The aim is to find the strain along [001] under uniaxial stress at which the volume per atom of SiGe (zinc blende) comes to 21.15 Å³, within 0.02 Å³. Calculations with HSE06 in the unnamed code are used for this. Runs may be made at -3.6, -2.4, -1.2 and 0 %. No other settings are possible.

Starting at 0 %, the result is 21.38 Å³. It is known that stretching a crystal usually gives it more volume. With the current value too high, this points to −2.4 % as the next setting, which gives 21.15 Å³. The target is 21.15 Å³, and this result falls within the tolerance. The search ends after two runs.